# Locating the biaxial strain in the (0001) plane at which WMo3Se8 (P-6m2) attains a given density

We seek the biaxial strain in the (0001) plane at which the density of WMo3Se8 (P-6m2) equals 7.763 g/cm³ to within 0.009 g/cm³. The calculations use LDA as implemented in Quantum ESPRESSO. Runs are limited to 0, +0.5, +1 and +1.5 %, and no intermediate settings are available.

A first calculation is made at +0.5 % and gives 7.820 g/cm³. Physically, stretching a crystal usually lowers its density. As the value so far is too high, the next run was made with +1.5 %, which yields 7.707 g/cm³. Drawing a straight line through the two most recent points gives about +1.00 % for the target. The closest setting we can use is +1 %, and it yields 7.763 g/cm³. The result is within the tolerance of the target value, so no further runs are needed.